Among 9 crystals of space group I-4m2 that contain nitrogen, the one sought has a mean nearest-neighbour distance of 2.22 Å, allowing 0.01 Å. Its mean nearest-neighbour distance is obtained candidate by candidate with PBEsol in the unnamed code.

The mean atomic mass of each candidate is already known:

| candidate | mean atomic mass (u) |
|---|---|
| La3Si2N3O4 | 48 |
| Sc2Ga2SbN5 | 42 |
| La3Ta2N3O4 | 74 |
| Hf4CN2 | 108 |
| YGa2InN4 | 50 |
| Ti2Mo2CN | 52 |
| Al2In3N5 | 47 |
| ZrHf2TiN4 | 69 |
| Zr2HfNbN4 | 64 |

In earlier results for crystals of space group I-4m2 that contain nitrogen, crystals whose mean atomic mass is higher mostly had a larger mean nearest-neighbour distance. The search follows this rule within the family.

The search opens with YGa2InN4, whose mean nearest-neighbour distance comes out as 2.06 Å.

Since the result falls short of the target, La3Ta2N3O4 follows, its mean atomic mass being higher at 74 u. The result is 2.16 Å.

With the result too low, Hf4CN2 is chosen for its higher mean atomic mass of 108 u. It returns 2.22 Å.

That value meets the target of 2.22 Å, so this crystal is the one looked for.